# Selecting a crystal from crystals that contain titanium by its formation energy

We search 10 crystals that contain titanium for a crystal with a formation energy of -2.4438 eV/atom, accepting deviations up to 0.0800 eV/atom. Each candidate is calculated separately with PBEsol in VASP 6.6.1.

The following table lists the mean nearest-neighbour distance of each candidate, as known from earlier calculations.

```
candidate    structure  mean nearest-neighbour distance (Å)
ZrTi4N5           R-3m                                2.126
TiV3Pd4Si4          Pm                                2.424
HfTiCuSb3         Pmm2                                2.802
TiNiGe            Pnma                                2.424
Ti2TaNbV2N6         C2                                2.069
Nd2TiZnO6       P4/mmm                                2.057
Ti3Al2Mo         P-3m1                                2.674
TiGeO4            Cmmm                                1.912
TiNb3C2             Cm                                2.129
ScTiN2            R-3m                                2.143
```

In earlier results for crystals that contain titanium, those with a larger mean nearest-neighbour distance have mostly shown a higher formation energy too, and the selection of candidates relies on this. We begin with ZrTi4N5, and the calculation gives -1.9242 eV/atom. This is too high, so the next candidate should have a smaller mean nearest-neighbour distance. We choose TiGeO4, whose mean nearest-neighbour distance is 1.912 Å, and obtain -2.4637 eV/atom. The calculation for TiGeO4 gives -2.4637 eV/atom, which is within the tolerance, so the search is complete after two runs.